Searching films with (110) faces for a wanted ionisation energy

Which crystal should we pick? The candidates are 11 films with (110) faces. The goal is an ionisation energy of 4.51 eV, within 0.10 eV. We compute the ionisation energy of each candidate separately, with RPBE in VASP. The structures used here were not relaxed with the same method. They had been relaxed with PBE first.

Earlier calculations give the band gap of each candidate. They are listed below.

| candidate | crystal structure | film | band gap (eV) |
|---|---|---|---|
| ZnO(110) | zinc blende | 8.2 Å | 1.29 |
| CdTe(110) | zinc blende | 7.0 Å | 1.55 |
| In3SbAs2(110) | – | 13 Å, Sb at the surface | 0.33 |
| InAs(110) | – | 13 Å, As at the surface | 0.56 |
| PbSe(110) | rock salt | 13.2 Å | 1.03 |
| BeSiN2(110) | I-42d | 7.2 Å | 2.33 |
| SiO2(110) | rutile | 15.0 Å | 3.76 |
| TiSiO4(110) | I4_1md | 4.4 Å | 3.34 |
| KCl(110) | – | 11 Å, K at the surface | 4.29 |
| K3Ag2Cl5(110) | – | 11 Å, Ag at the surface | 2.43 |
| ScN(110) | rock salt | 9.6 Å | 0.53 |

Among films with (110) faces, a larger band gap mostly goes with a higher ionisation energy. This guides our choice. Candidate one is InAs(110), with a result of 4.79 eV. Since the value exceeds the target, the next candidate should have a smaller band gap. This is In3SbAs2(110), at 0.33 eV, which yields 4.45 eV. This crystal meets the target, 4.51 eV, and we stop after two runs.